### Determination of the biaxial strain in its plane that sets the work function of TiSnSe4 (single layer)

Target: a work function of 5.940 eV for TiSnSe4 (single layer), within 0.010 eV. Variable: biaxial strain in its plane. Method: PBE in CP2K 2026.2. The available settings are restricted to -1.6, -0.8, 0, +0.8 and +1.6 %.

The search starts at 0 %, which gives 5.840 eV. This is below the target. One run does not show which direction raises the value, so a second run is made at -1.6 %. It gives 5.718 eV.

Fitting a straight line to the last two results puts the target near +1.31 %. The run is made at +1.6 %, the nearest available setting, and gives 5.940 eV. With this result inside the tolerance of the target, the search is complete.